# Pressure needed for a chosen mean nearest-neighbour distance in Si7Sn9 (P3m1)

Which pressure brings the mean nearest-neighbour distance of Si7Sn9 (P3m1) to 2.5546 Å? We accept results within 0.0040 Å. Each run is done with VASP 6.6.1 at the r2SCAN level. Only the settings 0, 2, 4 and 6 GPa are available for runs.

Starting point: 0 GPa. This gives 2.5815 Å. The search stands at a value that is too high. It is known that pressure usually brings the atoms closer together. Following that, the next setting is 2 GPa. It gives 2.5548 Å. That is close enough to 2.5546 Å. We stop after two runs.